# Searching crystals of space group R3 for a wanted effective electron mass

Using PBE in SIESTA, candidates among 14 crystals of space group R3 are calculated one by one until one has an effective electron mass within 0.09 mₑ of 0.45 mₑ. All structures come from an earlier relaxation with PBEsol, a different method. Given data: the minimum direct gap of every candidate, taken from earlier calculations.

| candidate | minimum direct gap (eV) |
|---|---|
| Sc3AlO6 | 4.47 |
| YAlO3 | 4.14 |
| Y2ScInO6 | 4.06 |
| Y2GaInO6 | 3.04 |
| ScAl3O6 | 5.28 |
| NaLiNb2O6 | 3.09 |
| MgZnSn2O6 | 2.17 |
| ZnCdGePbO6 | 0.72 |
| LiTa2AgO6 | 2.22 |
| LuAlGa2O6 | 3.32 |
| ZnCdSi2O6 | 3.23 |
| Mg2SiGeO6 | 4.70 |
| Sc2AlGaO6 | 4.83 |
| YIn3O6 | 2.14 |

Guide for the choice: in earlier results for crystals of space group R3, the effective electron mass is mostly larger where the minimum direct gap is larger.

The first candidate is YAlO3, with an effective electron mass of 0.60 mₑ.

To bring the value down, Y2ScInO6 is taken next, since its minimum direct gap is smaller (4.06 eV). The result is 0.49 mₑ.

That matches the target of 0.45 mₑ, and the search stops after two runs.